Effect of biaxial strain in the (010) plane on the mean nearest-neighbour distance of Zn6Cd2SeS7 (Cm)

Calculations with PBEsol in VASP locate the biaxial strain in the (010) plane that brings the mean nearest-neighbour distance of Zn6Cd2SeS7 (Cm) to 2.3678 Å, within 0.0010 Å. Values exist only at -0.75, 0, +0.75 and +1.5 %, with no intermediate settings.

A first calculation at 0 % yields 2.3523 Å. It is known that stretching a crystal usually moves its atoms apart. As the value obtained so far is too low, +0.75 % is chosen next and yields 2.3601 Å. A straight line through the last two runs reaches the target at about +1.49 %, and the nearest available setting, +1.5 %, gives 2.3678 Å. As this lies within the tolerance, no further runs are needed. The search took three runs.